At which share of Si replaced by Ge does the volume per atom of Si (Ia-3) come to 19.836 Å³, within 0.090 Å³? This was answered with PBE calculations in the unnamed plane-wave code. Runs were possible only at 0, 37.5, 50, 87.5 and 100 %.

A first calculation at 50 % returned 20.025 Å³. One run above the target left the direction open, so the next was made at 37.5 %. It gave 19.597 Å³. Between 37.5 % and 50 %, adjacent among the available settings, the result passed through 19.836 Å³. Neither run was within the tolerance, however. The best was 50 % (20.025 Å³). Linear interpolation placed the target at roughly 44 %.